The task for Co2Ni2SiGe3 (Pm) is to find the biaxial strain in the (001) plane that brings its mean nearest-neighbour distance to 2.3392 Å, within 0.0009 Å, using SevenNet-l3i5 calculations in SevenNet 0.13.0. Runs can be done at -0.8, 0, +0.8 and +1.6 % only.

The search starts at 0 %, which gives 2.3270 Å.

With the value too low and the fact that stretching a crystal usually moves its atoms apart, +1.6 % is the next setting to run. It yields 2.3395 Å.

Close enough to 2.3392 Å. Done after two runs.